This search seeks the strain along [010] under uniaxial stress at which the effective hole mass of Y3TaO7 (C222_1) equals 1.831 mₑ within 0.004 mₑ, computed with PBEsol in VASP. The accessible settings are restricted to -2, -1, 0, +1 and +2 %.

Starting at 0 % gives 1.843 mₑ. This is too high, and one run does not show the direction, so a second run follows at −2 %. It gives 1.918 mₑ.

Reversing direction to +2 % yields 1.797 mₑ. The linear estimate is about +0.9 %. Its nearest available setting, +1 %, returns 1.832 mₑ. The result lies within tolerance, so the search stops after four runs.